Problem: determine the share of Zr replaced by Hf that gives Zr2NiPtGe2 (P-4m2) a volume per atom of 17.68 Å³ ± 0.01 Å³. Method: PBEsol, as run in the unnamed code. Calculations are available only at the following settings: 0, 33.3, 66.7, 83.3 and 100 %.

A first calculation at 100 % gives 17.64 Å³. Since the first run sat at the end of the available range and fell short of the target, the remaining candidates all lie on one side. 66.7 % is taken next and yields 17.72 Å³.

A straight line through the last two runs reaches the target at about 83 %. The nearest available setting is 83.3 %, which gives 17.68 Å³. Since this value is within the tolerance, no further run is needed. In total, the search took three runs.